The study searches 10 crystals of space group F-43m for one with a mean nearest-neighbour distance of 2.6140 Å, within 0.0300 Å. We compute the mean nearest-neighbour distance for one candidate after another, using SevenNet-0 in SevenNet. The following table lists the mean atomic mass, known beforehand for every candidate.

| candidate | mean atomic mass (u) |
|---|---|
| Lu4CdPt | 167.90 |
| AlCu2Ag | 65.49 |
| NaLaHfTiO6 | 48.43 |
| MgMn2Co | 48.28 |
| ZnAl4CuO8 | 26.06 |
| ZnSO4 | 26.91 |
| NaCaHfNbO6 | 43.05 |
| NaLaHfNbO6 | 52.93 |
| TiCu2Ag | 70.71 |
| LiEuHfWO6 | 61.72 |

The search draws on earlier results for crystals of space group F-43m, in which the mean nearest-neighbour distance is mostly larger where the mean atomic mass is higher. We begin with NaCaHfNbO6, which gives 2.1790 Å. Since the value lies below the target, we choose a higher mean atomic mass and calculate TiCu2Ag (70.71 u), which gives 2.6702 Å. A linear estimate from the last two results suggests a mean atomic mass of about 67.55 u. Among those left, AlCu2Ag is nearest, at 65.49 u. Its result is 2.6260 Å. This crystal meets 2.6140 Å, and the search concludes.